A target ionisation energy among films that contain aluminium

Among 13 films that contain aluminium, we look for an ionisation energy of 7.252 eV, within 0.100 eV. Calculations with PBEsol in ABINIT handle one candidate at a time. For each candidate, the band gap comes from earlier calculations. They are listed below.

```json
[
  {"candidate": "AlSb(10-10)", "crystal structure": "wurtzite", "film": "11.3 Å", "band gap (eV)": 1.0},
  {"candidate": "Al5InSeC3S2(10-10)", "crystal structure": "–", "film": "10 Å, In at the surface", "band gap (eV)": 0.9},
  {"candidate": "Al3InO6(0001)", "crystal structure": "–", "film": "9 Å, In at the surface", "band gap (eV)": 2.1},
  {"candidate": "Al2AsP(11-20)", "crystal structure": "R3m", "film": "7.9 Å", "band gap (eV)": 1.2},
  {"candidate": "GaAl3N4(010)", "crystal structure": "Cm", "film": "4.7 Å", "band gap (eV)": 1.8},
  {"candidate": "AlN(001)", "crystal structure": "rock salt", "film": "4.0 Å", "band gap (eV)": 3.0},
  {"candidate": "AlP(11-20)", "crystal structure": "wurtzite", "film": "9.6 Å", "band gap (eV)": 1.8},
  {"candidate": "LiAlS2(11-20)", "crystal structure": "P3m1", "film": "5.6 Å", "band gap (eV)": 2.8},
  {"candidate": "AlGa2P3(100)", "crystal structure": "Imm2", "film": "5.8 Å", "band gap (eV)": 0.4},
  {"candidate": "ScAl3O6(0001)", "crystal structure": "–", "film": "9 Å, Sc at the surface", "band gap (eV)": 2.0},
  {"candidate": "GaAlN2(11-20)", "crystal structure": "P3m1", "film": "9.4 Å", "band gap (eV)": 2.3},
  {"candidate": "Al2O3(11-20)", "crystal structure": "R-3", "film": "7.2 Å", "band gap (eV)": 3.6},
  {"candidate": "AlHO2(010)", "crystal structure": "Pnma", "film": "4.3 Å", "band gap (eV)": 3.9}
]
```

For films that contain aluminium, the band gap and the ionisation energy tend to rise together. Earlier results show that a larger band gap mostly means a higher ionisation energy. The search follows that hint.

1. First up is AlHO2(010), with a result of 8.480 eV.
2. This is above the target. A candidate with a smaller band gap should help, and AlN(001) has one, at 3.0 eV. Its result is 5.032 eV.
3. Following a straight line through the last two points leads to a band gap of about 3.6 eV. Among the remaining crystals, Al2O3(11-20) is closest, at 3.6 eV. It yields 7.299 eV.

This crystal matches 7.252 eV closely enough. The search is over.